For Al2GaSb3 (Imm2), I searched for the strain along [010] under uniaxial stress that gives a mean nearest-neighbour distance of 2.6884 Å within 0.0002 Å, using calculations with MACE-MPA-0 in MACE 0.3.16. Runs were possible only at -2, -1, 0, +1 and +2 %, so I had to choose from these values.

At 0 %, where I began, the value came out as 2.6842 Å. The value so far was too low. Since stretching a crystal usually moves its atoms apart, I moved to +1 %, which gave 2.6879 Å.

The value was getting closer but had not reached the target yet. I therefore tried +2 %, a bit further on, which gave 2.6885 Å. The run at +2 % gave 2.6885 Å, which is close enough to 2.6884 Å. In total I needed three runs. From an interpolation between the runs, 2.6884 Å itself would be reached at about +1.83 %.